We're searching for the strain along [001] under uniaxial stress that gives Cd3Se2S (Cm) a mean nearest-neighbour distance of 2.5624 Å, plus or minus 0.0006 Å, by running Stillinger-Weber in LAMMPS at several settings. The set of possible runs is limited to -1.5, -1, -0.5 and 0 %.

We start at 0 % and get 2.5662 Å.

The value so far is too high. We know that stretching a crystal usually moves its atoms apart, so the next setting should lie on the side that corrects this. That points to -0.5 %, which gives 2.5622 Å. That meets the target of 2.5624 Å within the tolerance. The search took two runs in total.